We search 9 silicon-doped crystals for one with a substitution energy of 1.39 eV within 0.07 eV, calculating the substitution energy with PET-OMat-S in UPET 0.3.1 for one candidate at a time.

Earlier calculations provide the change in volume per atom for every candidate, as the following table shows.

```
candidate   crystal structure                                                               defect  change in volume (%)
Al3InAs2P2                 Pm  Si-doped, +2.4% biaxial strain in the (001) plane, cell of 32 atoms                  0.35
AlGa2As2P               I-4m2                                           Si-doped, cell of 30 atoms                 -0.36
Be2Al3GaO8                 Pm                                           Si-doped, cell of 42 atoms                 -0.72
B6AsP5                     Cm                                           Si-doped, cell of 36 atoms                  0.62
ScTaGe2Te2               P4mm                                           Si-doped, cell of 24 atoms                 -0.55
AlInAsP                  P3m1                                           Si-doped, cell of 36 atoms                 -0.10
Ga2In3N5                  R3m                                           Si-doped, cell of 30 atoms                  4.25
CeCu2Ge2               I4/mmm                                           Si-doped, cell of 25 atoms                 -0.75
In3SbAs2                 P3m1                                           Si-doped, cell of 24 atoms                 -2.48
```

In earlier results for silicon-doped crystals, the substitution energy is mostly higher where the change in volume per atom is larger. This guides which candidate we examine next.

1. We start with Si-doped ScTaGe2Te2, whose substitution energy comes out at 0.02 eV.
2. This is too low, so we turn to a crystal with a larger change in volume per atom: Si-doped Al3InAs2P2, with 0.35 %, gives 1.67 eV.
3. The straight line through the last two results meets the target at a change in volume per atom of about 0.20 %, so Si-doped AlInAsP, with -0.10 %, comes next. It gives 1.42 eV.

This crystal therefore matches the target of 1.39 eV, and the search stops after three runs.